**Finding the biaxial strain in the (100) plane that gives HfPtSe4 (P2/m) the wanted density**

For HfPtSe4 (P2/m), the biaxial strain in the (100) plane is varied until the density is 7.953 g/cm³ within 0.006 g/cm³. Each run is an rVV10 calculation in the unnamed plane-wave code. Calculations are available at -0.5, 0, +0.5 and +1 % and at no other settings.

First run at 0 % gives 7.910 g/cm³.
Current result too low, and stretching a crystal usually lowers its density, so the search moves to -0.5 %. Result: 7.950 g/cm³.
The search ends with this run, as the result lies within the tolerance.